The task is to find the biaxial strain in the (10-10) plane that brings the strain normal to the plane of PtS2 (CdI2 type) to -1.350 %, within 0.200 %, with rVV10 calculations in the unnamed code. No settings other than -3, -1.5, +1.5 and +3 % were accessible to the calculations.

A first calculation at +1.5 % gives -0.772 %. It is known that a crystal that is stretched in a plane usually gets thinner across it. As the current value is too high, the next run uses +3 % and gives -1.472 %. This lies within the tolerance, and the search ends after two runs. By interpolation between the runs, the setting for exactly -1.350 % is about +2.74 %.